**Finding the thickness of a film with (110) faces at which BN (zinc blende) reaches a target minimum direct gap**

The question is which thickness of a film with (110) faces gives BN (zinc blende) a minimum direct gap of 3.044 eV, with a tolerance of 0.002 eV. vdW-DF-cx calculations in VASP 6.6.1 settle it. Geometries come from a prior relaxation with PBEsol. Only the settings 5.1, 7.6, 10.2 and 12.7 Å are available for calculation, and no values in between can be run.

The search begins at 12.7 Å, with a result of 3.040 eV.

The first run used the setting at one end of the range, and its result was too low. Only settings on one side remain, so the next run used 10.2 Å, which gave 3.045 eV. This is within the tolerance. The search is complete after two runs.